**Dependence of the density of CoNiPt2Si4 (Pm) on biaxial strain in the (001) plane**

The aim was to find the biaxial strain in the (001) plane for which the density of CoNiPt2Si4 (Pm) equals 9.27 g/cm³ within 0.02 g/cm³. All runs used PBE in the unnamed code. Calculations are available only at the following settings: 0, +1.5, +3 and +4.5 %.

An initial calculation at 0 % yields 9.43 g/cm³. It is known that stretching a crystal usually lowers its density. As the value so far was too high, the search moved to +3 %, where the result was 9.13 g/cm³. A linear estimate from the last two results places the target near +1.6 %. At the closest available setting, +1.5 %, we obtain 9.28 g/cm³. This agrees with the target of 9.27 g/cm³ within the tolerance, and the search ends after three runs.

The calculations described above are listed in the following table in the order in which they were performed.

\begin{tabular}{lr}
\hline
strain (\%) & density (g/cm³) \\
\hline
0 & 9.43 \\
3 & 9.13 \\
1.5 & 9.28 \\
\hline
\end{tabular}